Which of 8 point defects in crystals that contain sulfur has a maximum gap near the Fermi level of 0.22 eV, within 0.04 eV? The maximum gap near the Fermi level is calculated for one candidate at a time with rVV10 in the unnamed code.

Previous calculations give the following distances to the site's neighbours for the candidates.

| candidate | crystal structure | defect | mean distance to neighbours (Å) |
|---|---|---|---|
| GeSnS3 | P2_1/c | Se-doped, cell of 40 atoms | 2.44 |
| Zr2Sn2SeS7 | P3m1 | 3.57% Br | 2.85 |
| Ge8Se7S | Pm | 6.25% Ga | 2.64 |
| MoS2 | P6_3/mmc | Se-doped, cell of 24 atoms | 2.56 |
| SnS2 | P6_3mc | 25% Hf | 2.58 |
| WS2 | P6_3/mmc | Er-doped, cell of 24 atoms | 2.59 |
| HfS2 | CdI2 type | 12.5% Ge | 2.83 |
| Sb2S3 | Pnma | Se-doped, cell of 40 atoms | 2.80 |

Previous calculations on point defects in crystals that contain sulfur show that a smaller maximum gap near the Fermi level is mostly found together with a larger distance to the site's neighbours. The next candidate is chosen with this in mind. Calculation begins with Se-doped GeSnS3, which gives 1.15 eV. Being too high, the last result points to a larger distance to the site's neighbours. Se-doped Sb2S3, with 2.80 Å, is calculated next and gives 1.15 eV. The result is too high, so a crystal with a larger distance to the site's neighbours is taken next: Zr2Sn2SeS7 with 3.57% Br, with a distance to the site's neighbours of 2.85 Å. It gives 0.24 eV. This is the crystal that was sought, and the search ends here.